### Tuning the mean nearest-neighbour distance of W2SeS3 (P3m1) by biaxial strain in the (0001) plane

At which biaxial strain in the (0001) plane does the mean nearest-neighbour distance of W2SeS3 (P3m1) reach 2.4318 Å, within 0.0006 Å? This is answered here by calculations with GFN1-xTB in tblite 0.8.0. For reference, the available settings are -1, -0.5, 0, +0.5 and +1 %, and no others.

A first run is made at 0 %. The result is 2.4348 Å. A value that is too high calls for a change of setting, and stretching a crystal usually moves its atoms apart. The next choice is -1 %, with a result of 2.4286 Å. A linear estimate based on the two most recent runs points to about -0.48 %. Running at the nearest setting, -0.5 %, gives 2.4316 Å. With this, the target of 2.4318 Å is reached within the tolerance, and no further runs are needed.

For reference, the runs above are collected below in the order they were made.

| strain (%) | mean nearest-neighbour distance (Å) |
|---|---|
| 0 | 2.4348 |
| -1 | 2.4286 |
| -0.5 | 2.4316 |